**Search over strain along [110] under uniaxial stress for a wanted density of TaP (I4_1md)**

What strain along [110] under uniaxial stress brings the density of TaP (I4_1md) to 11.514 g/cm³, within 0.009 g/cm³? This was settled by calculations with LDA, using GPAW. No runs can be made at settings other than -0.8, 0, +0.8 and +1.6 %.

A first run was made at 0 % and gave 11.586 g/cm³. It is known that stretching a crystal usually lowers its density. With the current value too high, the search was therefore moved to +0.8 %, where 11.534 g/cm³ was found. The direction was right but the step too short, so the search went on to +1.6 %, which gave 11.489 g/cm³. Neither +0.8 % nor +1.6 % gives a result within the tolerance, although the target of 11.514 g/cm³ lies between their results and no available setting lies between them. The closest value, 11.534 g/cm³, was obtained with +0.8 %. The target would be reached at about +1.16 % on a straight line between the two.